Here is how I searched the 11 crystals that contain fluorine for one with a volume per atom of 12.86 Å³, to within 0.20 Å³. Each volume per atom was calculated separately with PBE+U in VASP.

I started from the known mean atomic mass of each candidate, listed in the table below.

\begin{tabular}{lrr}
\hline
candidate & structure & mean atomic mass (u) \\
\hline
HfCoAgF7 & Cmcm & 47.83 \\
CrMoO3F2 & P2\_1/m & 33.42 \\
CsMnF5 & Pmc2\_1 & 40.41 \\
Li10Mn3F16 & R-3m & 18.56 \\
MnTl4F7 & I-4m2 & 83.79 \\
Cs2RbMn2F7 & I4/mmm & 49.51 \\
BaCrF5 & P2\_12\_12\_1 & 40.62 \\
YVF7 & P2\_1/m & 30.31 \\
KTl2FeF6 & Fm-3m & 61.77 \\
Li2MnCrF7 & Imma & 23.07 \\
NaVO2F2 & P2\_1/m & 23.99 \\
\hline
\end{tabular}

In earlier results for crystals that contain fluorine, the ones with a higher mean atomic mass mostly have a larger volume per atom too, so I picked candidates with that in mind.

The search began with MnTl4F7, at 25.41 Å³. Being too high, the result pointed to a crystal with a lower mean atomic mass. That was NaVO2F2, at 23.99 u, with a result of 13.47 Å³. A straight line through the last two results puts the target at a mean atomic mass of about 20.93 u. Of the crystals left, Li2MnCrF7 comes nearest, at 23.07 u, and it gave 12.88 Å³. This is therefore the crystal the search was meant to find, reached after three runs.